## Searching among crystals that contain nickel for a chosen degree of spin polarisation near the Fermi level

Calculations with PBEsol, run in CP2K, are used here to find which of 11 crystals that contain nickel has a degree of spin polarisation near the Fermi level of 38.11 %, within a tolerance of 3.00 %, testing one candidate at a time. Before these calculations, each structure was relaxed with another method, r2SCAN. To guide the choice, the table below gives the mean atomic mass of each candidate, which is known in advance.

```
candidate           mean atomic mass (u)
SrNiO2 (Cmcm)                         45
NaNiO2 (C2/m)                         28
CoNi2Ir3Si3 (P3m1)                    93
MnFeNi3Pd3 (Pmmm)                     76
BaNi3O4 (Cmmm)                        47
FeNi (CsCl type)                      57
LuNi5 (P6/mmm)                        78
LiNiO2 (R-3m)                         24
SrNi2O3 (Cmmm)                        42
Ni3Pt (Cu3Au type)                    93
NaNiO2 (R-3m)                         28
```

Previous results for crystals that contain nickel point to a pattern. Those with a higher mean atomic mass tend to have a lower degree of spin polarisation near the Fermi level, and this pattern steers the search. The first candidate is CoNi2Ir3Si3, whose degree of spin polarisation near the Fermi level comes out at 15.98 %. Since the value falls short, the search moves to LuNi5, whose mean atomic mass of 78 u is lower. It gives 22.50 %. A straight line through the last two results puts the target at a mean atomic mass of about 42 u. Of the candidates left, SrNi2O3 comes nearest (42 u), and it gives 39.08 %. That result lies within the tolerance, which makes this crystal the one being sought. The search ends after three runs.